The minimum direct gap of crystals of four elements and the search for a target value

Which of 12 crystals of four elements has a minimum direct gap of 2.1 eV, within 0.1 eV? We calculated the minimum direct gap with HSE06 in VASP 6.6.1, one candidate at a time. The crystal structures had been relaxed beforehand with PBE+D3(BJ).

The known mean atomic mass of every candidate is listed below.

| candidate | mean atomic mass (u) |
|---|---|
| In4Te2SeS (P3m1) | 103 |
| Cu2WSe2S2 (Cmm2) | 76 |
| SbAsTeSe2 (R3m) | 96 |
| HfTiN2Cl2 (P2_1/m) | 54 |
| PtSnSeS3 (P3m1) | 81 |
| CuAuO4F2 (C2) | 45 |
| BiSb3Te5S (R3m) | 124 |
| ScVAs2Cl2 (Pm) | 53 |
| Bi2PICl2 (Pmn2_1) | 108 |
| In3SbSe4S2 (Cm) | 85 |
| AuBiH4O4 (P2/m) | 47 |
| MgCdBr2Cl2 (Cm) | 61 |

Among crystals of four elements, a higher mean atomic mass mostly goes with a smaller minimum direct gap, according to earlier results. This trend guided the search. MgCdBr2Cl2 was calculated first. It gives 4.8 eV. The result exceeds the target. Bi2PICl2, with its higher mean atomic mass of 108 u, gives 1.6 eV. A linear estimate places the target near a mean atomic mass of 101 u. The closest remaining candidate is In4Te2SeS, with 103 u, which gives 0.9 eV. With In4Te2SeS, the value moved away from the target. The mean atomic mass is therefore not all that matters, and we continued the search. To raise the result, we chose PtSnSeS3, whose mean atomic mass is lower (81 u). This gives 2.0 eV. This crystal meets the target of 2.1 eV, and the search ends.